Task: find the biaxial strain in the (001) plane at which ZrTaCo4Si4 (Cmmm) has a strain normal to the plane of −0.4 % (tolerance 0.1 %). Calculations are run with MS-B86bl in VASP. The available settings are limited to -1.6, -0.8, +0.8 and +1.6 %.

The search begins at −1.6 %, which gives 1.0 %. The value so far is too high. Since a crystal that is stretched in a plane usually gets thinner across it, the next setting was taken on the side this indicates: −0.8 %, which gave 0.5 %. The linear estimate is about +0.64 %. Nearest setting: +0.8 %. Result: −0.4 %. The value is within the tolerance, and the search was stopped here, after three runs.